**Search for the share of O replaced by S that gives Na2O (antifluorite) a target maximum zone-centre vibration frequency**

Target: a maximum zone-centre vibration frequency of 318 cm⁻¹ for Na2O (antifluorite), within 5 cm⁻¹, reached by adjusting the share of O replaced by S. Each run is a PBE calculation in VASP 6.6.1. Only the settings 0, 25, 75 and 100 % can be used for runs.

A first run at 75 % gives 263 cm⁻¹. The result falls short of the target. To learn the direction, a second run is made at 25 %. It gives 319 cm⁻¹. With this, the target of 318 cm⁻¹ is matched within the tolerance. The search ends here.